At which biaxial strain in the (0001) plane does the in-plane stress of Ni3Pb2S2 (R-3m) come to 1.916 GPa, within 0.200 GPa? This is answered with r2SCAN in VASP 6.6.1. The calculations cover only the settings -2, -1, +1 and +2 %.

At +1 %, the first run gives 0.994 GPa. The next run uses +2 % and gives 1.868 GPa. This choice follows from the last result, which was too low, and from the fact that more stretching needs more tensile stress. This lies close enough to the target of 1.916 GPa. The search stops after two runs.